## Search over biaxial strain in the (0001) plane for a wanted strain normal to the plane of TaMoTe4 (P-6m2)

It was to be found at which biaxial strain in the (0001) plane the strain normal to the plane of TaMoTe4 (P-6m2) comes to −1.3 %, within 0.1 %. For this, calculations were run with rev-vdW-DF2 in VASP. The answer has to be looked for among -2, -1, +1 and +2 %, since runs are possible at these settings only.

The first run, at +1 %, gave −0.7 %. Because the result so far was too high and a crystal that is stretched in a plane usually gets thinner across it, +2 % was chosen next. It gave −1.3 %. At +2 %, the value of −1.3 % meets the target. The search took two runs.